To find a crystal with an effective hole mass of 0.24 mₑ within 0.05 mₑ among 9 crystals that contain magnesium, candidates are calculated one after another with PBE in VASP 6.6.1.

The table below lists the minimum direct gap of every candidate, taken from earlier calculations.

| candidate | structure | minimum direct gap (eV) |
|---|---|---|
| Mg5ZnO6 | Cmmm | 3.62 |
| Mg2SnS3 | Immm | 1.23 |
| MgPb2Se2S | P-3m1 | 0.66 |
| Mg6CdTe5Se2 | R3m | 1.31 |
| Mg6ZnO7 | R-3m | 3.33 |
| MgZn4Se4S | R3m | 1.35 |
| SrMgS2 | R-3m | 3.01 |
| MgZnGe2O4 | Pm | 2.42 |
| MgZn5O6 | P31m | 1.12 |

Within crystals that contain magnesium, those with a larger minimum direct gap have mostly shown a larger effective hole mass in earlier results, and the selection follows this rule.

MgZnGe2O4 comes first and gives 1.59 mₑ.

The next candidate, MgPb2Se2S, has a smaller minimum direct gap of 0.66 eV, chosen because the last result was too high. Its result is 0.19 mₑ.

This is the crystal sought, and the search ends.